**Searching among germanium-doped crystals for a given substitution energy**

Among 11 germanium-doped crystals, we look for one whose substitution energy is 6.28 eV, allowing 0.20 eV. Each candidate's substitution energy is calculated in turn using PBEsol in GPAW 26.7.0.

Earlier calculations provide the change in volume per atom for each of the candidates, which we collect in the table below.

```
candidate   crystal structure                                                              defect  change in volume (%)
Al2BAs3                  P3m1                                          Ge-doped, cell of 36 atoms                 2.665
Na3P                 P6_3/mmc                                          Ge-doped, cell of 24 atoms                 2.971
Zr3Si3N8                   R3                                          Ge-doped, cell of 28 atoms                 5.038
GaCu2Bi                 P-6m2                                          Ge-doped, cell of 32 atoms                -2.203
TiTa3Al2C2               P3m1                                          Ge-doped, cell of 32 atoms                 3.616
TiSi2                    Cmcm                                          Ge-doped, cell of 30 atoms                 0.606
ZnAg2SiO4                  Pc                                          Ge-doped, cell of 32 atoms                 1.595
Si4SnC5                  P3m1                                          Ge-doped, cell of 40 atoms                 0.707
GaCuS2                  I-42d                                          Ge-doped, cell of 32 atoms                 0.994
Al                   P6_3/mmc  Ge-doped, +2% biaxial strain in the (0001) plane, cell of 36 atoms                 0.245
V6GaSi                   Pm-3                                          Ge-doped, cell of 32 atoms                -0.174
```

To decide which candidate to try, we rely on earlier results for germanium-doped crystals, in which those with a larger change in volume per atom mostly also have a higher substitution energy.

For the first candidate, Ge-doped TiSi2, the calculation gives 0.31 eV. The value is too low. A larger change in volume per atom should help, so we take Ge-doped Zr3Si3N8, whose change in volume per atom is 5.038 %, and obtain 6.36 eV. We have therefore found the crystal in question and can stop here.